## Search over strain along [110] under uniaxial stress for a set density in La2In8Ir (P4/mmm)

For La2In8Ir (P4/mmm), at which strain along [110] under uniaxial stress does the density come to 8.583 g/cm³ within 0.008 g/cm³? This is settled by PBEsol calculations in VASP 6.6.1. We can run at -2, -1, 0, +1 and +2 % and at no other settings.

At 0 % the calculation returns 8.565 g/cm³. −2 % was chosen next because stretching a crystal usually lowers its density and the last value was too low. It comes out at 8.642 g/cm³. Between −2 % and 0 % the value passes the target, so −1 % is tried next. Result: 8.603 g/cm³. Neither −1 % nor 0 % is close enough, although 8.583 g/cm³ lies between their results and no setting exists in between. The nearer of the two is 0 %, at 8.565 g/cm³. A linear estimate gives roughly −0.5 % for the target.